Goal: find the pressure at which the minimum direct gap of Li2TaNbO6 (R3) is 3.587 eV, give or take 0.007 eV. The calculations are done with PBEsol in Quantum ESPRESSO 7.5. Runs can only be done at the following settings: 0, 1.5, 3, 4.5 and 6 GPa.

At 0 GPa, the first calculation gives 3.556 eV. With the first run at one end of the range and its value too low, the remaining choices all lie on one side. Running 1.5 GPa gives 3.590 eV. The target of 3.587 eV is met within the tolerance, and the search ends here.